Using PBEsol in GPAW, the electron affinity of 15 films with (010) faces is calculated one at a time until one comes to 3.5 eV, within 0.1 eV.

We already have the band gap of each candidate from earlier calculations. I have listed them here:

```
candidate         crystal structure                     film  band gap (eV)
Y2HfSiO7(010)                    Cm                    4.6 Å            3.3
Hg6Te5Se(010)                    Cm                    6.8 Å            0.8
KCSN(010)                         –   13 Å, S at the surface            4.1
K3Na2Cl5(010)                  Immm                    6.1 Å            5.0
Ca2ClF3(010)                      –   7 Å, Cl at the surface            6.0
ZnCdHgTe3(010)                 Imm2                    6.7 Å            1.2
MgZn3O4(010)                     Cm                    4.9 Å            1.9
SiGe(010)                      Imm2          7.9 Å, H-capped            1.0
Zn2SO(010)                       Cm                    5.2 Å            2.2
YTlBr4(010)                    Cmmm                    5.2 Å            3.2
MgZnO2(010)                       –  11 Å, Mg at the surface            1.7
Ge3SnTe2Se2(010)                 Cm                    4.1 Å            0.7
CdAs(010)                      Pbca                    3.9 Å            0.8
SiGeO4(010)                      Pc                   10.2 Å            3.6
AlIn4As2P3(010)                  Cm                    4.2 Å            1.7
```

What helps here is that, for films with (010) faces, earlier results show a larger band gap mostly going with a smaller electron affinity. I picked candidates on that basis. The first candidate was ZnCdHgTe3(010), with an electron affinity of 3.8 eV. The result lies above the target. The next candidate was MgZnO2(010), with a larger band gap of 1.7 eV, and it gave 3.5 eV. That matches the target of 3.5 eV within the tolerance, so this is the crystal I was looking for. It took two runs to find it.